The target is an in-plane stress of 0.545 GPa for CsKH2F4 (I422), within 0.070 GPa. The corresponding biaxial strain in the (001) plane is located by a sequence of PET-OMAD-S calculations in UPET 0.3.1. The set of settings at which runs are possible is limited to -1.5, -0.75, +0.75 and +1.5 %.

The initial run is made at -0.75 % and yields -0.360 GPa. The current value is too low. It is known that more stretching needs more tensile stress. The search therefore moves to +1.5 %, which yields 0.686 GPa. As the runs at -0.75 % and +1.5 % lie on either side of the target, the setting +0.75 % between them is tried next and gives 0.357 GPa. The available settings do not include one that reaches 0.545 GPa within the tolerance. The results for the neighbouring settings +0.75 % and +1.5 % lie on either side of it, with +1.5 % the closer at 0.686 GPa. Linear interpolation between these results gives about +1.18 %.